### Screening of crystals of the CsCl type that contain ruthenium for a chosen Fermi velocity

The aim is a Fermi velocity of 3.91 ×10⁵ m/s (within 0.10 ×10⁵ m/s) among 9 crystals of the CsCl type that contain ruthenium. WC calculations in FLEUR MaX-R8.1 treat one candidate at a time. The structures used here come from relaxations with PBE. Below, the candidates are listed with their known mean atomic mass.

| candidate | mean atomic mass (u) |
|---|---|
| FeRu | 78.46 |
| HfRu | 139.78 |
| CoRu | 80.00 |
| TaRu | 141.01 |
| TiRu | 74.47 |
| AlRu | 64.03 |
| NiRu | 79.88 |
| NbRu | 96.99 |
| IrRu | 146.64 |

Within crystals of the CsCl type that contain ruthenium, previous results link a higher mean atomic mass mostly to a lower Fermi velocity. The next candidate is chosen with this in mind. The first candidate, CoRu, gives a Fermi velocity of 3.14 ×10⁵ m/s. Since the value is too low, AlRu is tried next, having a lower mean atomic mass of 64.03 u. It yields 5.49 ×10⁵ m/s. From a straight line through the two latest points, the target lies near a mean atomic mass of 74.77 u. We calculate TiRu, at 74.47 u, and obtain 6.33 ×10⁵ m/s. Against expectation, TiRu moves the result away from the target, so more than mean atomic mass is at work. The search proceeds. A higher mean atomic mass is needed, and NiRu (79.88 u) is calculated next, returning 3.97 ×10⁵ m/s. This identifies the crystal sought, which concludes the search.